### A search among crystals that contain zinc for a chosen density of states near the Fermi level

Among 8 crystals that contain zinc, one was sought whose density of states near the Fermi level came to 0.326 states/eV per atom, to within 0.020 states/eV per atom. The candidates were calculated one by one with PW91, using FLEUR MaX-R8.1. Relaxation of the crystal structures had been carried out earlier, with r2SCAN. The values of the mean atomic mass, known in advance for each candidate, are collected below.

| candidate | mean atomic mass (u) |
|---|---|
| Zn2CdSb2 (P-3m1) | 97.34 |
| ScTaZnPt (P4mm) | 121.59 |
| LuTaZnPt (P4mm) | 154.09 |
| ZrTaZnPt (P4mm) | 133.16 |
| CaZn2Sb2 (P-3m1) | 82.87 |
| ZnAg (CsCl type) | 86.62 |
| LaZn2 (Imma) | 89.89 |
| Zn2PbSbP (P4mm) | 98.14 |

For crystals that contain zinc, earlier work had found that the density of states near the Fermi level tended to be higher when the mean atomic mass was higher. This served as a guide in choosing candidates.

The search began with ZrTaZnPt, which gave 0.951 states/eV per atom.

Since the result was too high, the search moved to ZnAg, a crystal with a lower mean atomic mass of 86.62 u. Its value was 0.244 states/eV per atom.

By a linear estimate through the last two results, the target lay at a mean atomic mass of about 92.02 u. Of those not yet calculated, LaZn2, at 89.89 u, came closest. It gave 0.856 states/eV per atom.

The search concluded after three runs without identifying the crystal. The interval from 86.62 u to 89.89 u was where its mean atomic mass should have fallen, as judged from the results and the rule that had directed the search. None of the untried candidates had a value in that range. The closest value recorded was 0.244 states/eV per atom, belonging to ZnAg.